## Dependence of the strain normal to the plane of Al2Ru (I4/mmm) on biaxial strain in the (001) plane

The aim is the biaxial strain in the (001) plane that brings the strain normal to the plane of Al2Ru (I4/mmm) to -0.63 % within 0.07 %. The calculations use PBE in VASP 6.6.1. Calculations are available only at -1, -0.5, +0.5 and +1 %.

We begin at +1 %, which gives -0.76 %. It is known that a crystal that is stretched in a plane usually gets thinner across it. As the result was too low, the search moved to -0.5 % and obtained 0.41 %.

With the target bracketed by -0.5 % and +1 %, the next calculation is at +0.5 %, yielding -0.39 %. The target of -0.63 % lies between the results for +0.5 % and +1 %, which are neighbouring settings, but neither is within the tolerance. The closer one is +1 %, with -0.76 %. Linear interpolation between the two reaches the target at about +0.82 %.